Among 14 crystals of space group C2/m, we search for one with a density of 7.0 g/cm³ within 0.2 g/cm³, calculating each candidate separately with PBE in VASP 6.6.1. For every candidate, the mean atomic mass is known beforehand, as shown below.

```
candidate      mean atomic mass (u)
LiCrO2                         22.7
Ni2Cu3                         61.6
ZrTi3S2O6                      32.9
Li2Mn3SbO8                     30.6
Ca6GaAu                        63.4
HfTi3C4                        46.3
LiCuO2                         25.6
Al3Pt                          69.0
Nb2CN                          53.0
Co3Ni2Si10                     38.3
Ru2PbAs2H2O10                  42.4
HfNbAl4C6                      37.6
Ga6SbPSe4                      73.9
NbO2                           41.6
```

The choice was guided by earlier results for crystals of space group C2/m, among which those with a higher mean atomic mass mostly also have a higher density.

We start with ZrTi3S2O6, which gives a density of 4.2 g/cm³. Too low, so a crystal with a higher mean atomic mass is tried: Ni2Cu3, at 61.6 u, which gives 8.9 g/cm³. A straight line through the last two results puts the target at a mean atomic mass of about 50.0 u. Of the remaining candidates, Nb2CN comes nearest (53.0 u), and it gives 8.0 g/cm³. A linear estimate from the last two results points to a mean atomic mass of about 43.4 u. The closest remaining candidate is Ru2PbAs2H2O10, with 42.4 u, which gives 5.7 g/cm³. A straight line through the last two results suggests a mean atomic mass near 48.4 u. Of those remaining, HfTi3C4 (46.3 u) is closest, and it gives 7.1 g/cm³. The search stopped here, since this crystal gives the required value within the tolerance.